The aim is to find the biaxial strain in the (100) plane that gives SnO2 (rutile) a density of 6.79 g/cm³, within 0.01 g/cm³. This is worked out with a series of calculations using PBEsol in VASP 6.6.1. Only -0.75, 0, +0.75 and +1.5 % are available as settings for the runs.

To begin with, a run at 0 % gives 6.83 g/cm³. With the current value too high, we can use a simple physical fact. Stretching a crystal usually lowers its density. Following this, the search moves to +0.75 % and obtains 6.80 g/cm³. This meets the target of 6.79 g/cm³ within the tolerance, so no further runs are needed. In all, the search took two runs.